This search goes through 13 crystals of space group I-4m2 to find one whose Young's modulus is 111 GPa, within 7 GPa. Candidates are run one at a time with PET-OMAD-S in UPET. Earlier calculations have already provided the mean nearest-neighbour distance of these candidates. They are listed here.

```
candidate,mean nearest-neighbour distance (Å)
In2CuAsS2,2.43
Ga5AsP4,2.37
ZrTa3Si4C8,1.96
BaSrCu4O4,1.97
Zn8Te4Se3S,2.47
ZnHg2Te3,2.73
Mg5Se4S,2.54
B3SbAs2,2.11
AlIn2SbAs2,2.60
Ga2InAs3,2.49
Mg2Zn2CdTe5,2.70
Ga3SbAs2,2.50
TiTa2NbC4,2.19
```

To choose the next candidate, the workflow relies on earlier results for crystals of space group I-4m2: in these, a larger mean nearest-neighbour distance mostly comes with a lower Young's modulus. The first candidate is ZnHg2Te3, and its Young's modulus comes out as 40 GPa. The result is below the target. We move to a crystal with a smaller mean nearest-neighbour distance, Mg5Se4S at 2.54 Å, and obtain 36 GPa. The result for Mg5Se4S moved away from the target, against the rule of thumb, so the mean nearest-neighbour distance is not all that counts. The search goes on. Since the value is too low, we pick Ga5AsP4, whose mean nearest-neighbour distance is smaller at 2.37 Å. The calculation gives 110 GPa. This crystal therefore meets the target of 111 GPa, and the search is complete after three runs.